For Sc3AlN4 (C2/m), the share of Sc replaced by Ga that gives a lattice parameter b of 3.1171 Å, within 0.0070 Å, is sought with PBE calculations in the unnamed code. The search is limited to runs at 0, 33.3, 66.7 and 100 %.

The search starts at 33.3 % and gets 3.0809 Å. Too low so far. With a single run the direction is unknown, so 100 % is tried next: 2.9835 Å. On a straight line through the last two points, the target lies at about 9 %. A run at the nearest setting, 0 %, gives 3.1198 Å. This is within tolerance of the target, 3.1171 Å, and the search ends after three runs.

The table below lists each run in the order it was made.

```
share replaced (%)   b (Å)
33.3                3.0809
100                 2.9835
0                   3.1198
```